Which strain along [111] under uniaxial stress gives Cs2PdF6 (Fm-3m) a volume per atom of 19.93 Å³, to within 0.01 Å³? We find out by calculating with PBEsol in GPAW 26.7.0. The settings we can actually compute are -2, -1, 0, +1 and +2 %, and that is the full list.

Our first try is at +1 %, and it comes out at 20.01 Å³. Right now we are too high. Here the physics helps: stretching a crystal usually gives it more volume. That points us to -1 %, which gives 19.85 Å³. A straight line through our last two results says about 0.0 %. We pick 0 %, the setting nearest to it, and get 19.93 Å³. That is within the tolerance, so we stop here after three runs.